**Finding the biaxial strain in the (001) plane at which Al8Ga2Sb5AsP4 (C2) reaches a wanted density**

For Al8Ga2Sb5AsP4 (C2), we ask which biaxial strain in the (001) plane gives a density of 3.862 g/cm³, with a tolerance of 0.006 g/cm³, and answer it with PBEsol runs in VASP. Runs can be performed at -1, 0, +1 and +2 %, but not at any intermediate setting.

We start at -1 %, which gives 3.939 g/cm³. The value we have is too high, and stretching a crystal usually lowers its density. This places the next run at +1 %, which returns 3.861 g/cm³. That result meets the target of 3.862 g/cm³ within the tolerance, and we stop after two runs. To hit 3.862 g/cm³ exactly, interpolation suggests a setting of about +0.97 %.